We want the strain along [110] under uniaxial stress at which Fe2Co3Ni3 (P4mm) has a volume per atom of 10.89 Å³, give or take 0.01 Å³. I used PET-OMat-S in UPET to find it. The settings available to me are -2.25, -1.5, -0.75 and 0 %, and nothing in between.

I started at 0 %. That gives 11.00 Å³. Right now the value is too high. Since stretching a crystal usually gives it more volume, I moved to -1.5 %. The value there is 10.93 Å³. Drawing a straight line through the last two points puts the target near -2.36 %. The nearest setting I can use is -2.25 %. It gives 10.89 Å³. That is close enough to the target of 10.89 Å³, and I stopped there.